Screening crystals with the rock-salt structure for a target bulk modulus

This search goes through 12 crystals with the rock-salt structure, one at a time, until one shows a bulk modulus of 322.68 GPa within 10.00 GPa. Method: PBEsol in the unnamed plane-wave code. Earlier calculations give the mean nearest-neighbour distance of every candidate:

<table>
<tr><th>candidate</th><th>mean nearest-neighbour distance (Å)</th></tr>
<tr><td>InSb</td><td>3.018</td></tr>
<tr><td>NbC</td><td>2.225</td></tr>
<tr><td>ZnTe</td><td>2.829</td></tr>
<tr><td>PdSe</td><td>2.598</td></tr>
<tr><td>ScN</td><td>2.233</td></tr>
<tr><td>WC</td><td>2.173</td></tr>
<tr><td>NaH</td><td>2.396</td></tr>
<tr><td>GaP</td><td>2.545</td></tr>
<tr><td>LuS</td><td>2.653</td></tr>
<tr><td>SnSb</td><td>3.044</td></tr>
<tr><td>YS</td><td>2.730</td></tr>
<tr><td>ZrS</td><td>2.583</td></tr>
</table>

Guide for the choice: in earlier results for crystals with the rock-salt structure, mean nearest-neighbour distance and bulk modulus mostly move in opposite directions, a larger mean nearest-neighbour distance with a lower bulk modulus. First candidate: NaH, with a bulk modulus of 24.00 GPa. That is below the target, so the next candidate should have a smaller mean nearest-neighbour distance: WC, whose mean nearest-neighbour distance is 2.173 Å. It gives 391.60 GPa. The last two results give a linear estimate of about 2.215 Å for the mean nearest-neighbour distance. Among the remaining crystals NbC is closest, at 2.225 Å. It gives 321.74 GPa. Found after three runs: this crystal is within the tolerance of the target value.